Screening crystals of space group R-3m by elastic constant C44

Among 14 crystals of space group R-3m, we search for one whose elastic constant C44 is 38.1 GPa within 7.0 GPa. The candidates are calculated one by one with PET-MAD-S 1.6, using UPET 0.3.1. We start from results that are already available. Earlier calculations give the following values of mean nearest-neighbour distance for the candidates.

```json
[
  {"candidate": "SiC", "mean nearest-neighbour distance (Å)": 1.7528},
  {"candidate": "TaNb6P7", "mean nearest-neighbour distance (Å)": 2.4889},
  {"candidate": "CaGa2Sb2", "mean nearest-neighbour distance (Å)": 2.7073},
  {"candidate": "SrMgF4", "mean nearest-neighbour distance (Å)": 2.1825},
  {"candidate": "Mg4Al3In", "mean nearest-neighbour distance (Å)": 2.9968},
  {"candidate": "ScTiH4", "mean nearest-neighbour distance (Å)": 1.9403},
  {"candidate": "Zr2Nb2C3N", "mean nearest-neighbour distance (Å)": 2.2603},
  {"candidate": "Pd3Pb2As", "mean nearest-neighbour distance (Å)": 2.7430},
  {"candidate": "K4CdAs2", "mean nearest-neighbour distance (Å)": 2.9941},
  {"candidate": "TaNb6C7", "mean nearest-neighbour distance (Å)": 2.2426},
  {"candidate": "Na3Li2F5", "mean nearest-neighbour distance (Å)": 2.1613},
  {"candidate": "Sn2Pb3Se3S2", "mean nearest-neighbour distance (Å)": 3.0015},
  {"candidate": "Zr2Hf2PC3", "mean nearest-neighbour distance (Å)": 2.3466},
  {"candidate": "GaBiN2", "mean nearest-neighbour distance (Å)": 2.2700}
]
```

In crystals of space group R-3m, as earlier results show, the elastic constant C44 mostly decreases as the mean nearest-neighbour distance becomes larger. This served as our guide in the search.

First we calculate ScTiH4 and obtain 58.0 GPa.

To bring the value down, we take SrMgF4, which has a larger mean nearest-neighbour distance (2.1825 Å). This gives 57.3 GPa.

The result is above the target. We therefore pick Zr2Hf2PC3, whose mean nearest-neighbour distance is larger at 2.3466 Å, and obtain 153.9 GPa.

The result for Zr2Hf2PC3 moved away from the target, against the rule of thumb, so the mean nearest-neighbour distance is not all that counts. We continue the search. Since the value is too high, the next choice is Sn2Pb3Se3S2, with a larger mean nearest-neighbour distance of 3.0015 Å. Its result is 38.5 GPa.

That matches the target of 38.1 GPa, and the search stops after four runs.